Which pressure gives ZnIn2SnO6 (P-6m2) a lattice parameter c of 11.690 Å, within 0.008 Å, is determined here by calculations with r2SCAN+D3(BJ)-ATM in the unnamed code. Runs could be performed at 0, 1.5, 3 and 4.5 GPa and at no other settings.

At 4.5 GPa, the first run yields 11.639 Å. The value so far was too low. Since pressure usually shortens the lattice parameters, the next run moved to 1.5 GPa, which gave 11.737 Å. Drawing a straight line through the last two results puts the target near 2.9 GPa, so the next run is at 3 GPa, the closest setting available. It gives 11.687 Å. At 3 GPa, with 11.687 Å, the target of 11.690 Å is met.